Which of the crystals that contain zinc reaches the wanted band gap

Which of 12 crystals that contain zinc has a band gap of 5.98 eV, within 0.10 eV? The candidates were calculated one at a time with PBE0 in VASP to answer this. The crystal structures used here had been relaxed beforehand with PBEsol.

The mean atomic mass, already known for each candidate, is listed in the following table.

```
candidate    structure  mean atomic mass (u)
Mg3ZnO4          Pm-3m                 25.29
TiZnO3             R-3                 32.25
Zn3Cd2Se2S3        R3m                 67.51
Mg3ZnSi4N8          P1                 22.67
ZnSe          wurtzite                 72.18
Zn3BeTe4           R3m                 89.44
ZnSiN2          Pna2_1                 30.37
Zn5TeSeS3         C222                 62.97
LiZnPS4            I-4                 33.08
Zn7Se6S           Imm2                 68.82
MgZnCd2Te4        P3m1                103.11
MgZnCdO3          P3m1                 41.68
```

Among crystals that contain zinc, a higher mean atomic mass has mostly gone along with a smaller band gap in earlier results, which served as a guide in this search.

LiZnPS4 is taken first, and its band gap comes to 4.58 eV. The value is too low, which points to a crystal with a lower mean atomic mass, and Mg3ZnSi4N8, whose mean atomic mass is 22.67 u, yields 5.95 eV. This is the crystal that was sought, and the search ends here.